Calculations with SevenNet-0 in SevenNet were used to find, among 11 crystals of the NiAs type, one whose bulk modulus is 302.02 GPa, within 9.00 GPa. One candidate was calculated at a time.

From earlier calculations, the following values of mean nearest-neighbour distance are available for the candidates:

| candidate | mean nearest-neighbour distance (Å) |
|---|---|
| WN | 2.2012 |
| RhTe | 2.7516 |
| PdTe | 2.8221 |
| GaAs | 2.7066 |
| NiTe | 2.6530 |
| FePd | 2.6608 |
| ScTe | 2.9485 |
| NbN | 2.2248 |
| LaAs | 3.1136 |
| TaC | 2.2803 |
| CoCu | 2.4927 |

Earlier results for crystals of the NiAs type show that those with a larger mean nearest-neighbour distance mostly have a lower bulk modulus, and this was used to guide the choice of candidates.

The first calculation was done for NiTe and gave a bulk modulus of 111.27 GPa.

To bring the result up, WN was taken next, as its mean nearest-neighbour distance of 2.2012 Å is smaller. It gave 403.29 GPa.

The last two results, joined by a straight line, reach the target at a mean nearest-neighbour distance of about 2.3579 Å. The candidate nearest to this, TaC (2.2803 Å), gave 268.90 GPa.

By a linear estimate through the last two results, the target lies at a mean nearest-neighbour distance of about 2.2608 Å. Among the remaining candidates, NbN is closest, at 2.2248 Å, and gave 299.73 GPa.

This agrees with the target of 302.02 GPa within the tolerance, and the search was concluded with this crystal. In total, four runs were made.